The aim is to set the biaxial strain in the (001) plane so that TaNbW2 (P2/m) reaches a strain normal to the plane of -2.0 %, to within 0.2 %. Calculations with PBEsol in VASP 6.6.1 are used for this. Runs are only possible at -2, -1, +1 and +2 %.

We start at +1 %. The result is -1.0 %.

The current value is too high. It is known that a crystal that is stretched in a plane usually gets thinner across it. This points towards +2 %, which gives -1.9 %. That is close enough to -2.0 %. The search stops after two runs.